We search 12 films that contain vanadium for a density of states near the Fermi level of 0.353 states/eV per atom within 0.030 states/eV per atom, running PBEsol in VASP on one candidate after another. We already know the mean nearest-neighbour distance of each candidate from earlier calculations, listed here.

| candidate | crystal structure | film | mean nearest-neighbour distance (Å) |
|---|---|---|---|
| V7W2(111) | – | 8 Å, W at the surface | 2.4440 |
| Nb3V(100) | Pmma | 4.8 Å | 2.5938 |
| VCo2Si3(111) | – | 12 Å, V at the surface | 2.2943 |
| TiV2W(110) | Heusler | 8.7 Å | 2.5452 |
| Ta2VC3(010) | C2/c | 13.9 Å | 2.1139 |
| BaSrVO4(001) | – | 13 Å, Ba at the surface | 2.1115 |
| V4GaS8(001) | F-43m | 9.6 Å | 2.2621 |
| VPt2(001) | Immm | 16.8 Å | 2.6671 |
| TiVO4(010) | Cmmm | 9.8 Å | 1.8758 |
| V2AlC(11-20) | P6_3/mmc | 7.2 Å | 2.1218 |
| VWSi4(110) | C2/m | 5.9 Å | 2.4873 |
| NbVN2(100) | Imm2 | 4.3 Å | 2.0084 |

Earlier results show a trend within films that contain vanadium. A larger mean nearest-neighbour distance mostly comes with a higher density of states near the Fermi level, which points to the next candidate.

Starting with V7W2(111), we obtain 1.081 states/eV per atom.

That is too high, so the next candidate has a smaller mean nearest-neighbour distance: NbVN2(100), at 2.0084 Å. It gives 0.838 states/eV per atom.

To bring the value down, we pick a crystal with a smaller mean nearest-neighbour distance, TiVO4(010) at 1.8758 Å. It gives 0.344 states/eV per atom.

This crystal fits the target of 0.353 states/eV per atom, and the search stops here.